The aim was to find, among 10 crystals that contain arsenic, a crystal whose elastic constant C33 is 138.42 GPa to within 3.00 GPa. Each candidate was calculated separately using PET-OMat-S+D3(BJ) in UPET. Listed here is the mean nearest-neighbour distance of each candidate, as obtained in earlier calculations.

<table>
<tr><th>candidate</th><th>structure</th><th>mean nearest-neighbour distance (Å)</th></tr>
<tr><td>Ga5InBi3As3</td><td>P3m1</td><td>2.586</td></tr>
<tr><td>In2AsP</td><td>R3m</td><td>2.577</td></tr>
<tr><td>Al2Ga4As3P3</td><td>P3m1</td><td>2.396</td></tr>
<tr><td>In2SbAs</td><td>P3m1</td><td>2.706</td></tr>
<tr><td>AlInAsP</td><td>P3m1</td><td>2.472</td></tr>
<tr><td>Al5AsP4</td><td>I-4</td><td>2.369</td></tr>
<tr><td>In2AsP</td><td>P3m1</td><td>2.580</td></tr>
<tr><td>Al2InSbAs2</td><td>I-4m2</td><td>2.541</td></tr>
<tr><td>Ga2AsP</td><td>P3m1</td><td>2.396</td></tr>
<tr><td>Al2AsP</td><td>P3m1</td><td>2.388</td></tr>
</table>

Earlier results for crystals that contain arsenic show that those with a larger mean nearest-neighbour distance mostly have a lower elastic constant C33, and this is used to guide the choice of candidates.

The calculation for Al2Ga4As3P3, the first candidate, gives 162.03 GPa. The value is too high. Moving to a larger mean nearest-neighbour distance, the next candidate was Al2InSbAs2, with 2.541 Å, and it gave 85.45 GPa. A linear estimate from the last two points places the target near a mean nearest-neighbour distance of 2.441 Å. The closest remaining candidate is AlInAsP, at 2.472 Å, which yielded 137.84 GPa. The result agrees with 138.42 GPa, which identifies this crystal as the one sought.